Runs with MACE-MPA-0 in MACE 0.3.16 are to find the biaxial strain in the (001) plane at which the volume per atom of La2Mn3Ir3Ge4 (P2/m) is 17.869 Å³, within 0.030 Å³. Settings other than -1.5, -0.75, 0, +0.75 and +1.5 % cannot be run.

Beginning at +1.5 %: 18.042 Å³.

So far the value is too high. It is known that stretching a crystal usually gives it more volume, so the next run uses +0.75 % and gives 17.874 Å³. This is within tolerance, and the search ends after two runs.